**The shear strain between [11-20] and [1-100] that gives AlGa2P3 (P3m1) a chosen minimum direct gap**

We seek the shear strain between [11-20] and [1-100] for which the minimum direct gap of AlGa2P3 (P3m1) equals 1.593 eV within 0.007 eV. The calculations are done with PBE using CP2K 2026.2. Only the settings 0, +1.2, +2.4 and +3.6 % were available for the runs.

We begin at 0 %. The result is 1.737 eV. Since the first setting lies at one end of the range, a result that is too high leaves only one side open. The search moves to +2.4 %. This run gives 1.644 eV. A straight line through the last two runs reaches the target at about +3.7 %. The nearest available setting is +3.6 %. It gives 1.589 eV. The tolerance is met, and the search stops after three runs.